**AuPd (R-3m): adjusting the strain along [1-100] under uniaxial stress to match a given volume per atom**

Let us find the strain along [1-100] under uniaxial stress at which AuPd (R-3m) reaches a volume per atom of 16.797 Å³, to within 0.007 Å³. We try settings one at a time, calculating each with GPAW 26.7.0 at the PBE level. For this exercise, a calculation can be done at -1.2, 0, +1.2 and +2.4 %, but not in between or beyond these values.

We start at 0 %. The result is 16.750 Å³. With the result too low, we use a piece of physics: stretching a crystal usually gives it more volume. That puts the next setting at +2.4 %, and the calculation gives 16.847 Å³.

From the last two results, a straight line suggests about +1.2 %. So we try +1.2 %, the nearest available setting. The result is 16.797 Å³. That is within the tolerance of the target, so no further runs are needed.